Screening crystals of four elements for a target shear modulus

In this exercise we look among 9 crystals of four elements for one with a shear modulus of 10.04 GPa, within 2.00 GPa. The shear modulus is calculated for one candidate at a time with MACE-MPA-0+D3(BJ) in MACE. Before starting, we gather the volume per atom of each candidate from earlier calculations in the following table.

| candidate | structure | volume per atom (Å³) |
|---|---|---|
| InAgTeS | P1 | 28.65 |
| MgZn3CdSe5 | R3m | 24.60 |
| Al2GaIn3N6 | P3m1 | 13.16 |
| MgZnCd2Se4 | Cm | 26.64 |
| Mo4Te6SeS | Pm | 23.20 |
| ScSb3Te2Se4 | R3m | 27.23 |
| Ca3Ag3AsP2 | P-6 | 19.81 |
| Al4In2WO12 | P1 | 10.41 |
| HfSi2GeO8 | C2 | 15.98 |

We can guide the search with a trend seen in earlier results for crystals of four elements: where the volume per atom is larger, the shear modulus is mostly lower.

We start with HfSi2GeO8, whose shear modulus comes out as 19.43 GPa. Because the value is above the target, we look for a larger volume per atom and take Ca3Ag3AsP2 (19.81 Å³). Its result is 43.09 GPa. Against our expectation, the result for Ca3Ag3AsP2 moved away from the target, a reminder that the volume per atom is only a rough guide. The search continues. Since we are above the target, the next candidate should have a larger volume per atom. We choose InAgTeS, whose volume per atom is 28.65 Å³, and get 10.45 GPa. The search among the crystals is complete, since this one meets the target of 10.04 GPa.